We ask at which thickness of a film with (10-10) faces the mean nearest-neighbour distance of ZrRuAs (P-62m) reaches 2.5673 Å, within 0.0006 Å, and answer this with PBEsol calculations in the unnamed code. No settings other than 5.7, 11.4, 17 and 22.7 Å were considered in the runs.

A first calculation at 22.7 Å gives a value of 2.5772 Å. With the extreme setting already giving too high a value, the search can only proceed in one direction. The next run therefore uses 11.4 Å, and the value it gives is 2.5671 Å. This meets the target of 2.5673 Å within the tolerance, which concludes the search after two runs.